CaMgMo2N6 (Cm): the biaxial strain in the (010) plane that gives a chosen density

The density of CaMgMo2N6 (Cm) is to be brought to 4.09 g/cm³, within 0.01 g/cm³, by choosing the biaxial strain in the (010) plane. The calculations use UPET 0.3.1 with PET-OMAD-S. Calculations can be done at -2, -1, 0, +1 and +2 % and at no other setting.

A first calculation at −1 % yields 4.13 g/cm³.
It is known that stretching a crystal usually lowers its density. With the current value too high, the search continues at +1 %, which yields 4.04 g/cm³.
By a linear estimate from the last two runs, the target lies at about −0.1 %. The next run is at 0 %, the nearest available setting, and gives 4.09 g/cm³.
This is within the tolerance, and the search ends.